**The pressure required for a chosen minimum direct gap in Al2O3 (C2/m)**

In this exercise, the pressure is varied until the minimum direct gap of Al2O3 (C2/m) equals 6.98 eV within 0.02 eV. The values are calculated with HSE06@PBE using GPAW. The structures on which these results rest had been relaxed with PBEsol beforehand. The admissible settings for a run are 0, 2.5, 5, 7.5 and 10 GPa. No other values can be treated.

At 0 GPa, the initial run gives 6.68 eV. The first run was placed at one end of the range of settings, and its result came out too low. Only settings on one side are left to try, so the search moves to 2.5 GPa, which gives 6.80 eV. The change was in the right sense but too small. The next run is therefore made further on, at 7.5 GPa, and gives 7.05 eV. Drawing a straight line through the two most recent points, we expect the target at roughly 6.1 GPa. The closest setting we can use is 5 GPa. It gives 6.93 eV. No available setting meets the target of 6.98 eV. It lies between the results for the neighbouring settings 5 GPa and 7.5 GPa, but both fall outside the tolerance. The nearest result is that for 5 GPa, namely 6.93 eV, and linear interpolation places the target at about 6.0 GPa.

We now collect the runs described above in a single table, keeping the order in which they were made.

```
pressure (GPa)  minimum direct gap (eV)
0                                  6.68
2.5                                6.80
7.5                                7.05
5                                  6.93
```